The target is a lattice parameter b of 3.7867 Å for Co4RuSi10 (C2/m), within 0.0020 Å. The corresponding pressure is located by a sequence of PET-OMat-S calculations in UPET 0.3.1. Within the present scheme, calculations are possible exclusively at 0, 2, 4 and 8 GPa.

The first run, at 0 GPa, gives 3.8252 Å. The current value is too high. It is known that pressure usually shortens the lattice parameters. The search therefore moves to 4 GPa, which yields 3.8040 Å. A straight line through the last two runs reaches the target at about 7.3 GPa. The nearest available setting, 8 GPa, gives 3.7855 Å. The result is within the tolerance, so the search is complete after three runs.